# Search over the strain along [001] under uniaxial stress for a target mean nearest-neighbour distance of Na4LiBr5 (I4/mmm)

The aim is a mean nearest-neighbour distance of 2.912 Å for Na4LiBr5 (I4/mmm), within 0.001 Å. The strain along [001] under uniaxial stress required is searched for with PBE in Quantum ESPRESSO. Calculations are available for -1, -0.5, 0, +0.5 and +1 % only.

The first calculation, at −0.5 %, results in 2.893 Å. The result is too low, and stretching a crystal usually moves its atoms apart. The next setting is therefore 0 %, for which 2.899 Å is obtained.

From the last two runs, a straight line suggests about +1.08 %. The closest setting available is +1 %, which yields 2.912 Å. This result lies within the tolerance, so no further runs are made.